The formation energy across crystals of space group R-3c that contain sulfur: a search for a set value

This search looks for a crystal with a formation energy of -2.08 eV/atom, within 0.05 eV/atom, among 12 crystals of space group R-3c that contain sulfur. Each candidate is calculated separately with MACE-MPA-0 as implemented in MACE 0.3.16.

For each candidate, the volume per atom from earlier calculations is given in the following table.

```
candidate,volume per atom (Å³)
AlInS3,19.7
ScBS3,19.3
Al2S3,17.6
Lu2S3,23.7
In2S3,22.6
Zr3S,21.6
ZrHgS3,23.4
ZnCS3,17.7
LiNbS3,20.0
AlGaS3,18.7
SO3,8.2
LuScS3,23.5
```

Earlier results show that for crystals of space group R-3c that contain sulfur the formation energy is mostly lower when the volume per atom is larger. The choice of candidates follows this trend.

Starting with In2S3, the calculated formation energy is -0.52 eV/atom. This is above the target, so a crystal with a larger volume per atom is taken next: Lu2S3, with a volume per atom of 23.7 Å³. It gives -2.07 eV/atom. This meets the target: Lu2S3 gives -2.07 eV/atom, after two runs.